Choosing the biaxial strain in the (001) plane that gives TaCuS3 (Pnma) a target density

Suppose we need TaCuS3 (Pnma) with a density of 5.82 g/cm³, within 0.01 g/cm³. Which biaxial strain in the (001) plane achieves this? Calculations with PET-OMat-S+D3(BJ) in UPET 0.3.1 will tell. Calculations are available only at the following settings: -1.2, 0, +1.2 and +2.4 %.

The first run, at +1.2 %, gives 5.90 g/cm³. Recall that stretching a crystal usually lowers its density. The value so far being too high, the next run takes +2.4 %, and the result is 5.82 g/cm³. That value lies close enough to the target of 5.82 g/cm³, and the search stops after two runs.